This search determines the strain along [11-20] under uniaxial stress that brings the density of LiNbO2 (P6_3/mmc) to 5.927 g/cm³, within 0.005 g/cm³. Calculations use PBEsol and are performed in VASP. Runs are available only at the following settings: -3, -2, -1 and 0 %.

The first run is made at 0 % and gives 5.821 g/cm³. The current result is too low. It is known that stretching a crystal usually lowers its density. Accordingly, -2 % is chosen next. Result: 5.893 g/cm³. A straight line through the two most recent results crosses the target at approximately -2.9 %. Calculated at -3 %: 5.928 g/cm³. At -3 %, with 5.928 g/cm³, the condition is fulfilled, and the search ends after three runs.